For RuO4 (P-43n), the pressure is sought at which the lattice parameter a equals 8.05 Å within a tolerance of 0.01 Å. The lattice parameter a is calculated with r2SCAN+rVV10 using VASP. Calculations are available only at 0, 0.5, 1 and 2 GPa.

At 0 GPa, the starting point, the calculation gives 8.27 Å.

Pressure usually shortens the lattice parameters, as is known. As the value so far is too high, the search continues with 1 GPa, which produces 8.14 Å.

The last two results, joined by a straight line, point to about 1.69 GPa. The nearest available setting is used, at 2 GPa, and gives 8.05 Å.

The result meets the target of 8.05 Å within the tolerance, so the search stops after three runs.